Search over pressure for a wanted band gap of GaN (zinc blende)

Calculations with HSE06@PBE in GPAW 26.7.0 were used to find the pressure at which GaN (zinc blende) has a band gap of 3.03 eV, within 0.02 eV. The calculations were done on structures that had previously been relaxed with PBEsol. Runs can only be carried out at the following settings: 0, 2, 4, 6 and 8 GPa.

First, a run at 4 GPa was made, giving 3.18 eV. Too high a value was obtained, and one run does not show which way to go. A second run at 8 GPa gave 3.34 eV. A straight line through the last two runs reaches the target at about 0.2 GPa. The nearest available setting, 0 GPa, was run next and gave 3.03 eV. With this result the target of 3.03 eV is reached within the tolerance, and the search was ended after three runs.